# Screening crystals of space group P2_1/m that contain oxygen for a set value of minimum direct gap

This report tracks a search among 8 crystals of space group P2_1/m that contain oxygen for a minimum direct gap of 5.94 eV within 0.10 eV, using PBE0@PBE in GPAW, one candidate per run. Relaxation of the structures was done earlier, with PBE+D3(BJ). Known mean atomic masses of the candidates:

```json
[
  {"candidate": "CdBiClO2", "mean atomic mass (u)": 78},
  {"candidate": "LiHO", "mean atomic mass (u)": 8},
  {"candidate": "Nb2O5", "mean atomic mass (u)": 38},
  {"candidate": "NaHO", "mean atomic mass (u)": 13},
  {"candidate": "MgSnO2", "mean atomic mass (u)": 44},
  {"candidate": "CdSnO2", "mean atomic mass (u)": 66},
  {"candidate": "RbHO", "mean atomic mass (u)": 34},
  {"candidate": "ZnSnO2", "mean atomic mass (u)": 54}
]
```

The choice is guided by earlier results for crystals of space group P2_1/m that contain oxygen: there, a higher mean atomic mass mostly means a smaller minimum direct gap.

Starting with MgSnO2, we obtain a minimum direct gap of 3.81 eV.

Below target. The next candidate, NaHO, has a lower mean atomic mass of 13 u and gives 5.95 eV.

This crystal fits the target within tolerance, so the search stops here.